Searching crystals of space group P-6m2 for a target mean nearest-neighbour distance

Which of 10 crystals of space group P-6m2 has a mean nearest-neighbour distance of 2.3326 Å, to within 0.0200 Å? Calculations with PET-OMat-S in UPET, one candidate at a time, answer this. The following table lists the candidates together with their mean atomic mass, known beforehand.

\begin{tabular}{lr}
\hline
candidate & mean atomic mass (u) \\
\hline
Co2PdIrGe2 & 93.63 \\
Ti4ZnPbC2 & 61.01 \\
ZnSnN2 & 53.03 \\
ZrMoC2 & 52.80 \\
ZrTiCrC & 50.77 \\
TiSiO4 & 23.32 \\
La2ZnP2Te & 88.79 \\
Mn4Sb3As & 82.49 \\
AlInP2 & 50.94 \\
RbCd6Au4 & 140.71 \\
\hline
\end{tabular}

Earlier results for crystals of space group P-6m2 show that those with a higher mean atomic mass mostly have a larger mean nearest-neighbour distance, which guides the choice.

We start with AlInP2, which gives 2.5053 Å. Since the value is too high, a crystal with a lower mean atomic mass comes next. That is TiSiO4, at 23.32 u, and it yields 1.6740 Å. The linear estimate from the last two results is a mean atomic mass of about 45.20 u. The closest remaining candidate is ZrTiCrC, at 50.77 u, which gives 2.3484 Å. This is the crystal in question, found after three runs.